Which of the 16 crystals of space group Cm has a band gap of 1.44 eV, to within 0.10 eV? Calculations with PBE0@PBE in GPAW answer this, taking one candidate at a time. The geometries were taken from a prior relaxation with PBE.

The mean atomic mass of each candidate is already known and is listed below.

```
candidate   mean atomic mass (u)
MgZn6O7                       38
YAlGa4N6                      40
Si3Sn2C5                      38
Si3Ge2C5                      29
AlGa2InAs4                    73
Al4GaBN6                      23
Al2Ga3As4P                    59
Si3Pb2C5                      56
Al3InN4                       31
YAl4GaN6                      29
Al2Ga3InP6                    47
Sb2Te2Se                     116
Zn2CdO3                       49
MgZnCdO3                      42
AlGa2P2N                      40
MgZnO2                        30
```

The choice is guided by earlier results for crystals of space group Cm, in which a higher mean atomic mass was mostly accompanied by a smaller band gap.

1. Calculation begins with YAl4GaN6, which gives 4.65 eV.
2. The value is above the target, which calls for a higher mean atomic mass. AlGa2InAs4, at 73 u, gives 1.41 eV.

This is the crystal sought. The search is complete after two runs.